The task is to find the biaxial strain in the (001) plane at which the volume per atom of GaInHgTe4 (I-4) reaches 35.76 Å³, within 0.03 Å³. PBE calculations in Quantum ESPRESSO 7.5 provide the answer. We can run calculations only at 0, +0.75, +1.5 and +2.25 %.

The first run, at +2.25 %, gives 36.47 Å³. The current result is too high, and stretching a crystal usually gives it more volume. The search therefore tries +1.5 % next and obtains 36.25 Å³. From the last two runs, a linear estimate gives about -0.17 %. The closest setting is 0 %, and it gives 35.77 Å³. That result meets the tolerance, and the search ends after three runs.